Which biaxial strain in the (0001) plane gives TaMo3Se3S5 (P3m1) a volume per atom of 19.2 Å³, within 0.1 Å³? Runs with PET-OMat-S+D3(BJ) in UPET settle the question. Calculations are available only at the following settings: 0, +1, +2 and +3 %.

Starting at 0 %, the value comes out as 18.6 Å³. It is known that stretching a crystal usually gives it more volume. As the value is too low, the search moves to +1 % and obtains 18.9 Å³. A straight line through the last two runs reaches the target at about +2.0 %. The nearest available setting, +2 %, gives 19.2 Å³. The result meets the target of 19.2 Å³ within the tolerance, so no further run is needed. The search took three runs.